We search for the share of Zr replaced by Ta at which the volume per atom of ZrC (rock salt) reaches 11.093 Å³ within 0.100 Å³, using r2SCAN+D3(BJ)-ATM calculations in the unnamed plane-wave code. The available settings are limited to 0, 25, 50, 75 and 100 %.

The first run, at 50 %, gives 11.902 Å³. The value exceeds the target. To find the direction, we run a second calculation at 0 %, which gives 12.986 Å³. The value moves away from the target. We therefore turn to 100 %, on the opposite side, and obtain 11.045 Å³. This value is within the tolerance, which ends the search.